On the choice of pressure that gives LaOs4Sb12 (Im-3) a desired change in volume per atom

The question here is at which pressure the change in volume per atom of LaOs4Sb12 (Im-3) reaches −3.4 %, within 0.2 %, and calculations with r2SCAN in the unnamed plane-wave code are used to answer it. The calculations, however, can be carried out only at the settings 2, 4, 6 and 8 GPa, and the answer must therefore be sought among these values.

Starting at 6 GPa, one obtains −4.8 %. The result falls short of the target. With only one run it is not yet known which way the setting should change, so a second run follows at 8 GPa, and it yields −6.1 %. On a linear estimate based on the last two runs the target lies at roughly 3.8 GPa. Of the settings available, 4 GPa comes closest, and there the result is −3.3 %. This meets the target −3.4 % within the tolerance, which concludes the search after three runs.